For 16 crystals of four elements, the question is which one has a band gap of 4.915 eV within 0.200 eV. Runs use HSE06 with the unnamed code, one crystal at a time. The crystal structures were relaxed beforehand with PBEsol. For every candidate the mean atomic mass is available beforehand:

| candidate | structure | mean atomic mass (u) |
|---|---|---|
| Na2GaNiF7 | Imma | 28 |
| CaTi2SnO6 | P4/mmm | 35 |
| Ca2TaBiO6 | Pmm2 | 57 |
| AlGa2InO6 | Cm | 38 |
| Sr2ZrTiO6 | I4/m | 41 |
| SmCoBiF | P4/nmm | 109 |
| Ta5Cr2WN8 | C2/m | 82 |
| LaAl2BiO6 | I-42m | 50 |
| Cu2HgSnSe4 | I-42m | 95 |
| Ba3ZrSn2O9 | P-3m1 | 59 |
| Zr2TiPdSi4 | Pm | 56 |
| LuBi2ClO4 | P4/mmm | 87 |
| ZrTi2Pb3O9 | Pmm2 | 64 |
| GaIn3Sb2N2 | Pm | 86 |
| Sr4TiSnO8 | C2/m | 46 |
| CaCdGeP2 | P6_3mc | 57 |

Within crystals of four elements, earlier data link a higher mean atomic mass with a smaller band gap in most cases. This guides the choice, and the rule is not applied beyond crystals of four elements. The first candidate is ZrTi2Pb3O9, with a band gap of 3.366 eV. This is too low, so a crystal with a lower mean atomic mass is next: Sr4TiSnO8, with 46 u. It gives 5.008 eV. The search stops here, since this crystal meets the target. Total: two runs.